To find the biaxial strain in the (010) plane at which Cd2Ag3BiO6 (C2/m) has a mean nearest-neighbour distance of 2.087 Å (within 0.003 Å), calculations were run with HSE06 using the unnamed code. The data set contains runs for -3, -2, -1 and 0 %, and for no other settings.

Starting at 0 %, the calculation gives 2.119 Å.

Because stretching a crystal usually moves its atoms apart, a value that is too high tells us which side to search next. The next setting is −1 %, with a result of 2.101 Å.

From a straight line through the last two points, the target lies at about −1.8 %. The run at −2 %, which is closest to that, gives 2.085 Å.

This is within the tolerance, and the search ends after three runs.

For reference, every run mentioned so far is collected in the following table in the order it was carried out.

```
strain (%),mean nearest-neighbour distance (Å)
0,2.119
-1,2.101
-2,2.085
```